The aim of this search is a formation energy of -0.861 eV/atom within 0.060 eV/atom among 13 crystals that contain aluminium. The formation energy of each candidate was calculated individually with r2SCAN+rVV10 in VASP 6.6.1. The volume per atom of each candidate is known from earlier calculations and is listed below.

| candidate | structure | volume per atom (Å³) |
|---|---|---|
| Al2Si2TeS | P2/m | 24.4 |
| YScAlInN4 | P2/m | 11.7 |
| AlBiSb2 | P-4m2 | 35.6 |
| AlBP2 | P-3m1 | 13.8 |
| InAlSb2 | P-4m2 | 31.9 |
| AlGaIn2As4 | P-42m | 25.3 |
| Al3GaIr4 | Im-3m | 13.5 |
| Al3Pb | Cu3Au type | 20.4 |
| Al2GaAs3 | Imm2 | 22.7 |
| Al4In2Sb3N3 | P3m1 | 18.7 |
| Al2SbP | P-4m2 | 24.5 |
| ZrNb3Al2C2 | P3m1 | 15.2 |
| BaLaAlO4 | I4mm | 13.4 |

Earlier results for crystals that contain aluminium show that those with a larger volume per atom mostly have a higher formation energy. I used this to guide the choice of the next candidate.

1. Starting with ZrNb3Al2C2, I obtain -0.633 eV/atom.
2. The value is above the target. Moving to a smaller volume per atom, I calculated Al3GaIr4, whose volume per atom is 13.5 Å³, and found -0.900 eV/atom.

With this result, the crystal meets the target value -0.861 eV/atom, and no further candidates were needed.